### Setting the biaxial strain in the (010) plane to hit a target density for TaGaO4 (Cmc2_1)

To find the biaxial strain in the (010) plane that gives TaGaO4 (Cmc2_1) a density of 6.86 g/cm³ (within 0.01 g/cm³), I ran VASP 6.6.1 with PBE at several settings. We can only run it at -2, -1, 0, +1 and +2 %.

First I tried 0 %. The result was 6.71 g/cm³.

The value so far is too low. We know that stretching a crystal usually lowers its density. So I tried -2 % next. It gives 6.86 g/cm³.

This lies within the tolerance of the target. The search took two runs.